Calculations with PET-OMAD-S in UPET 0.3.1 are used to find a suitable strain along [001] under uniaxial stress for NiGe (Pnma). The target is a transverse strain of -0.7 %. The tolerance is 0.1 %. Only the settings -2, -1, +1 and +2 % are available for runs.

Run one uses -2 %. It yields 0.7 %.

The value so far is too high. Since a crystal that is stretched in one direction usually shrinks across it, the next setting is taken from the side this points to. That setting is -1 %. It gives 0.3 %.

The change moved the value toward the target without reaching it. The next run continues in the same direction, at +1 %. It gives -0.3 %.

A straight line through the last two runs reaches the target at about +2.3 %. The nearest available setting is +2 %. The run at +2 % gives -0.7 %.

The result matches the target of -0.7 % within the tolerance. No further runs are needed.